I am searching for the pressure that brings the volume per atom of MgNi3C (Pm-3m) to 11.129 Å³, within 0.030 Å³. Each run is a PBE calculation in GPAW. I can only run the calculations at 0, 3, 6, 9 and 12 GPa.

Run 1 at 6 GPa: 10.791 Å³. So far the result is too low. I know that pressure lowers the volume per atom, so the next setting to try was 0 GPa. It gave 11.139 Å³. This one is within tolerance: 11.139 Å³ at 0 GPa, after two runs. Between the runs, an interpolation puts exactly 11.129 Å³ at about 0.17 GPa.